Finding the pressure at which Ge (diamond) has the desired volume per atom

The task is to find the pressure that gives Ge (diamond) a volume per atom of 22.31 Å³ within 0.05 Å³. Each run is a Tersoff calculation in LAMMPS 22 Jul 2025. Runs are restricted to the following settings: 0, 1, 2 and 4 GPa.

The first run, at 0 GPa, gives 22.63 Å³.

So far the value is too high. The next setting follows from the fact that pressure lowers the volume per atom, which points to 2 GPa. Its result is 22.07 Å³.

Drawing a straight line through the last two results gives roughly 1.1 GPa. The next run is at 1 GPa, the nearest available setting, and gives 22.34 Å³.

The value is acceptably close to 22.31 Å³, so no further runs are needed.